The aim is to find the pressure at which YScInN3 (C2/m) reaches a lattice parameter b of 4.682 Å, to within 0.006 Å. We use PBEsol calculations, run in Quantum ESPRESSO. The workflow supports runs at 0, 4, 8, 12 and 16 GPa and at no other settings.

The starting point is 8 GPa, with a result of 4.622 Å.

The value so far is too low. Since pressure usually shortens the lattice parameters, the next setting to try is 0 GPa, which gave 4.685 Å.

This meets the target of 4.682 Å within the tolerance, so no further runs are needed.

Between the runs, an interpolation puts exactly 4.682 Å at roughly 0.38 GPa.